### Finding the biaxial strain in the (100) plane that gives TiMoSi2Ge2 (C2) a chosen mean nearest-neighbour distance

At what biaxial strain in the (100) plane does the mean nearest-neighbour distance of TiMoSi2Ge2 (C2) reach 2.585 Å, within 0.002 Å? Calculations with PET-OMat-S in UPET 0.3.1 answer this. Calculations can be done for -1.2, 0, +1.2 and +2.4 % and for no other setting.

We start at 0 % and get 2.562 Å.

The value so far is too low. Since stretching a crystal usually moves its atoms apart, the next setting is +1.2 %. It gives 2.575 Å.

Assuming a straight line through the last two runs, the target falls at about +2.1 %. The nearest setting, +2.4 %, gives 2.585 Å.

The target is 2.585 Å, and this result lies within the tolerance. We stop here.